At which strain along [110] under uniaxial stress does the density of SiC (zinc blende) come to 3.262 g/cm³, within 0.005 g/cm³? We find out with MS2 in VASP 6.6.1. The runs exist for -2.4, -1.2, 0, +1.2 and +2.4 %, and for no other settings.

The first run, at 0 %, gives 3.231 g/cm³. Physics points the way here: stretching a crystal usually lowers its density. With the value too low, we pick -2.4 %. The result is 3.288 g/cm³. The last two runs give a linear estimate of about -1.3 %. We choose -1.2 %, the closest setting, and find 3.259 g/cm³. That is close enough to 3.262 g/cm³, and we stop here after three runs.